Calculations with PET-OMAD-S, carried out in UPET 0.3.1, were used to determine the pressure at which the lattice parameter a of GeO2 (rutile) equals 4.4003 Å within 0.0030 Å. Results exist for the settings 0, 3, 6 and 9 GPa only. Intermediate settings were not computed.

Starting at 0 GPa, the value obtained is 4.4266 Å.

As pressure usually shortens the lattice parameters, and the value obtained so far was too high, the search continued with 6 GPa. The result was 4.3800 Å.

A straight line through the last two runs reaches the target at about 3.4 GPa. The nearest available setting is 3 GPa, which gives 4.4023 Å.

This is within the tolerance, and the search ends here.

The runs described above are listed in the table below in the order in which they were carried out.

| pressure (GPa) | a (Å) |
|---|---|
| 0 | 4.4266 |
| 6 | 4.3800 |
| 3 | 4.4023 |